The task is to find which of 9 crystals that contain arsenic has a mean nearest-neighbour distance of 1.690 Å, within 0.010 Å. The mean nearest-neighbour distance is calculated one candidate at a time with rSCAN in VASP.

The mean atomic mass of every candidate was known beforehand. Here it is:

```
candidate	mean atomic mass (u)
In4SbAs3 (P-43m)	101
AlAsO4 (P3_221)	28
In3SbAs2 (P3m1)	103
AlGaBiAs (Pmm2)	95
In7As2P3N2 (Imm2)	77
InAs (wurtzite)	95
NbAs (I4_1md)	84
In2AsP (P-4m2)	84
BaRu2As2 (I4/mmm)	98
```

A helpful pattern from earlier work on crystals that contain arsenic is that those with a higher mean atomic mass mostly have a larger mean nearest-neighbour distance. We can use that to decide which candidate to try.

1. The first candidate is In7As2P3N2, and its mean nearest-neighbour distance comes out at 2.428 Å.
2. Too high, so the next choice is a crystal whose mean atomic mass is lower. That is AlAsO4, at 28 u, and it comes out at 1.691 Å.

That is close enough to 1.690 Å, so the search stops with this crystal.